The aim is to find the thickness of a hydrogen-capped film with (001) faces at which Si (diamond) has a minimum direct gap of 2.0 eV, to within 0.1 eV. Calculations use GLLB-SC in GPAW 26.7.0. The geometries used here come from a prior PBE relaxation. The available settings are 5.5, 8.2, 10.9 and 13.7 Å. No other settings can be run.

A first calculation at 5.5 Å yields 3.2 eV.

The search started at an end of the range. That result is too high. The remaining settings all lie on one side. We run 10.9 Å next and obtain 2.0 eV. This value is within the tolerance of the target. The search took two runs in total.